Target band gap of GaAlP2 (R3m) by varying the pressure

We searched for the pressure that brings the band gap of GaAlP2 (R3m) to 1.42 eV within 0.01 eV, using PBEsol in VASP 6.6.1. The calculations are limited to 0, 1.5, 3 and 6 GPa.

The run at 0 GPa comes first and gives 1.45 eV. Since the first run was already at an end of the range and came out too high, all remaining settings lie on one side. 1.5 GPa is next and gives 1.42 eV. This lies close enough to the target of 1.42 eV, and the search is complete after two runs.